### Biaxial strain in the (001) plane as a handle on the volume per atom of NbAlFe2 (Heusler)

We look for the biaxial strain in the (001) plane at which NbAlFe2 (Heusler) has a volume per atom of 13.219 Å³, within 0.030 Å³, using PBE in GPAW 26.7.0. Keep in mind that runs can be done only at -1.5, -0.75, 0, +0.75 and +1.5 %.

We start at 0 % and obtain 12.961 Å³. The current result is too low. We know that stretching a crystal usually gives it more volume, so we move to +1.5 %, and the value there is 13.228 Å³. This meets the target of 13.219 Å³ within the tolerance, so no further runs are needed. In total the search took two runs. By interpolation, the setting for exactly 13.219 Å³ is about +1.449 %.